Determination of the biaxial strain in the (001) plane that gives Bi (Cmce) a prescribed strain normal to the plane

The aim is to establish the biaxial strain in the (001) plane for which the strain normal to the plane of Bi (Cmce) lies within 0.10 % of -1.03 %. To this end, runs at several settings were made with PET-OMat-S in UPET. Only the settings -1, -0.5, +0.5 and +1 % are accessible to calculation.

A first calculation at -0.5 % yields 0.59 %. At this stage the result is too high. It is known that a crystal that is stretched in a plane usually gets thinner across it, and the search therefore moves to +0.5 %, where the value is -0.55 %. Drawing a straight line through the two most recent results, one expects the target at roughly +0.92 %. At +1 %, the nearest setting to this, the value is -1.08 %. This result agrees with the target of -1.03 % within the tolerance, and the search ends after three runs.